**A search by electron affinity among films with (10-10) faces**

Which of 14 films with (10-10) faces has an electron affinity of 2.96 eV, within 0.10 eV? We calculate the electron affinity with PBEsol in GPAW, one candidate at a time.

For each candidate, the band gap is already known from earlier calculations:

```json
[
  {"candidate": "Cs5RbCl6(10-10)", "crystal structure": "P-3m1", "film": "4.2 Å", "band gap (eV)": 3.66},
  {"candidate": "Sn2PbSe2S(10-10)", "crystal structure": "P-3m1", "film": "7.3 Å", "band gap (eV)": 0.44},
  {"candidate": "AgCl(10-10)", "crystal structure": "wurtzite", "film": "10.9 Å", "band gap (eV)": 1.49},
  {"candidate": "HgSe(10-10)", "crystal structure": "wurtzite", "film": "11.3 Å", "band gap (eV)": 0.31},
  {"candidate": "CdS(10-10)", "crystal structure": "wurtzite", "film": "10.7 Å", "band gap (eV)": 1.42},
  {"candidate": "Sc2Al3InN6(10-10)", "crystal structure": "P31m", "film": "4.9 Å", "band gap (eV)": 1.63},
  {"candidate": "AlN(10-10)", "crystal structure": "wurtzite", "film": "13.5 Å", "band gap (eV)": 2.72},
  {"candidate": "SnC(10-10)", "crystal structure": "wurtzite", "film": "6.1 Å, H-capped", "band gap (eV)": 2.29},
  {"candidate": "ZnS(10-10)", "crystal structure": "wurtzite", "film": "16.4 Å", "band gap (eV)": 2.20},
  {"candidate": "K2GeF6(10-10)", "crystal structure": "P-3m1", "film": "9.7 Å", "band gap (eV)": 6.02},
  {"candidate": "MgZnSe2(10-10)", "crystal structure": "P6_3mc", "film": "3.5 Å", "band gap (eV)": 2.49},
  {"candidate": "CsICl2(10-10)", "crystal structure": "R-3m", "film": "3.6 Å", "band gap (eV)": 2.89},
  {"candidate": "Sn3Te2Se(10-10)", "crystal structure": "P-3m1", "film": "7.6 Å", "band gap (eV)": 0.40},
  {"candidate": "BeS(10-10)", "crystal structure": "wurtzite", "film": "14.8 Å", "band gap (eV)": 3.33}
]
```

Earlier results for films with (10-10) faces show that those with a larger band gap mostly have a smaller electron affinity, and this guides the choice of the next candidate. For MgZnSe2(10-10), the first candidate, the calculated electron affinity is 3.48 eV. Too high, so we pick a crystal with a larger band gap, namely BeS(10-10) at 3.33 eV. It yields 3.02 eV. With this result, the search has found the crystal it needs.